Target Young's modulus among crystals of space group P3m1 that contain sulfur

The aim was to find which of 12 crystals of space group P3m1 that contain sulfur had a Young's modulus of 92.9 GPa, within 1.0 GPa. The Young's modulus was calculated for one candidate at a time with PBE+D3(BJ) in GPAW 26.7.0.

Each candidate's volume per atom, known from previous calculations, is shown in the table below.

```
candidate	volume per atom (Å³)
Al4Se3S	23.7
TiSn2SeS5	21.5
Zr2Se3S	23.6
NbWSe2S2	19.1
In2SeS	27.6
Hf3Se5S	23.7
Ga2SeS	23.2
HfSnSe3S	24.1
GaInS2	23.7
Al2SeS	23.0
GaIn5Se5S	27.7
Al4Te2SeS	26.5
```

The choice was guided by earlier results for crystals of space group P3m1 that contain sulfur, in which a larger volume per atom mostly went with a lower Young's modulus.

The first candidate was TiSn2SeS5, with a Young's modulus of 61.6 GPa. Being too low, the result pointed to a smaller volume per atom. NbWSe2S2 (19.1 Å³) was calculated next and gave 92.5 GPa. This one fell within the tolerance and was taken as the result of the search for 92.9 GPa.